I searched 8 crystals of three elements for a transverse speed of sound of 2.949 km/s, allowing 0.050 km/s either way, calculating one candidate at a time with r2SCAN in VASP. Each candidate's mean nearest-neighbour distance is known from earlier calculations and is given in the following table.

| candidate | mean nearest-neighbour distance (Å) |
|---|---|
| IrSbSe (P2_13) | 2.58 |
| CdSiSb2 (I-42d) | 2.65 |
| KPbCl3 (cubic perovskite) | 3.06 |
| Al3Sb2As (Imm2) | 2.54 |
| InAlN2 (P3m1) | 1.95 |
| GeSnO4 (F-43m) | 1.76 |
| FeNi2Sb (Heusler) | 2.59 |
| CsPbI3 (cubic perovskite) | 3.44 |

For crystals of three elements, the earlier data suggest a pattern: the mean nearest-neighbour distance and the transverse speed of sound mostly move in opposite directions. So when I needed a lower transverse speed of sound, I looked at candidates with a larger mean nearest-neighbour distance.

The search began with CsPbI3, which gave a transverse speed of sound of 1.295 km/s.

Since the result was too low, the next candidate needed a smaller mean nearest-neighbour distance. I chose Al3Sb2As, with 2.54 Å, and got 2.972 km/s.

This crystal is the one I was looking for, so the search ends here.